Question: at which share of In replaced by Au does the lattice parameter b of In5Ni6Cu (Pmm2) reach 5.0468 Å, within 0.0030 Å? Answered with PET-OMat-S calculations in UPET. Runs are limited to 0, 40, 60, 80 and 100 %.

Starting at 80 %, the result is 5.0533 Å. Too high. One run does not show which way to go, so a second run is made at 40 %: 5.1246 Å. Wrong direction. Next run on the other side, at 100 %: 5.0458 Å. This meets the target within the tolerance, and no further runs are needed. Between the runs, an interpolation puts exactly 5.0468 Å at about 97.3 %.